## Searching crystals of space group R3m that contain sulfur for a given formation energy

Task: among 11 crystals of space group R3m that contain sulfur, identify one whose formation energy is −0.7801 eV/atom to within 0.0300 eV/atom. The formation energy is obtained with r2SCAN+D3(BJ) calculations in the unnamed plane-wave code, one crystal at a time. The mean atomic mass, already known for each candidate, is listed below.

```
candidate,mean atomic mass (u)
WSeS,98
TaTeS,114
Hg5Te2Se2S,145
TaSeS,97
InBiS3,84
Zn5Te2Se2S,77
Zn3CdSe2S2,66
Zn2In2S5,58
InBiTe2S,122
ReTeS,115
Cd5Te2Se2S,101
```

Earlier results for crystals of space group R3m that contain sulfur show that those with a higher mean atomic mass mostly have a higher formation energy. This guides the choice. We begin with InBiTe2S, which gives −0.3894 eV/atom. Too high, so TaSeS is tried next, with its lower mean atomic mass of 97 u. Result: −1.1022 eV/atom. From the last two results, a straight line places the target at about 108 u in mean atomic mass. We take TaTeS (114 u) and obtain −0.8081 eV/atom. This crystal therefore meets the requirement, which ends the search.